The question is at which strain along [111] under uniaxial stress the mean nearest-neighbour distance of MgO (rock salt) reaches 2.0746 Å, to within 0.0005 Å. We answer it by calculation with LDA in Quantum ESPRESSO 7.5. It is worth stating the constraint explicitly: the only settings available for runs are -2.4, -1.6, -0.8 and 0 %.

We begin at 0 % and obtain 2.0818 Å. The value so far is too high. Since stretching a crystal usually moves its atoms apart, the next setting should lie on the side this indicates, and so we take -0.8 %, which gives 2.0781 Å. A straight line through the last two runs reaches the target at about -1.56 %. The nearest available setting is -1.6 %, and it gives 2.0746 Å. With this the target of 2.0746 Å is reached within the tolerance, and the search ends after three runs.